The aim is to find the share of Se replaced by S at which the Young's modulus of Ga2TeSe2 (I4_1md) equals 50.60 GPa to within 0.30 GPa. Calculations were performed with PET-MAD-S 1.6 in UPET. Within this data set, the setting takes the values 0, 25, 50, 75 and 100 % only.

The first run, at 100 %, gives 55.05 GPa. A value that is too high at the very end of the range leaves only the settings on one side to be tried, and the search accordingly moved to 75 %, where the result was 50.73 GPa. With this result inside the tolerance, the search is complete. It required two runs.